Exercise: which of 11 crystals of space group Pm has a formation energy of -0.3438 eV/atom, within 0.0500 eV/atom? The formation energy is calculated with PBE in CP2K, one candidate at a time. We already know the volume per atom of every candidate from earlier calculations. The values are as follows.

| candidate | volume per atom (Å³) |
|---|---|
| Ti4Nb2C3N3 | 10.286 |
| CuAg2Sn | 18.326 |
| Ni3Pd2PtSiGe2 | 13.854 |
| HfTa2Mo3C6 | 11.015 |
| Zr4Nb2C3N3 | 12.156 |
| Hf4Nb2C3N3 | 11.751 |
| Ga2In2AsN3 | 16.701 |
| TiNi2PtSi4 | 14.055 |
| Cd3HgPd3Sn | 19.448 |
| Si5Ge5Pb2 | 25.150 |
| Ti2Ta2Si3Ge | 15.837 |

Earlier results for crystals of space group Pm show that those with a larger volume per atom mostly have a higher formation energy. We use this to choose the next candidate.

First we calculate Cd3HgPd3Sn. This gives -0.2298 eV/atom. We are too high. A crystal with a smaller volume per atom should help. CuAg2Sn has 18.326 Å³ and gives 0.0587 eV/atom. For CuAg2Sn the value moved the wrong way. The rule of thumb fails here. The volume per atom alone does not decide the result. We continue. We are too high. A crystal with a smaller volume per atom should help. Ti2Ta2Si3Ge has 15.837 Å³ and gives -0.3409 eV/atom. This is the crystal sought. We found it after three runs.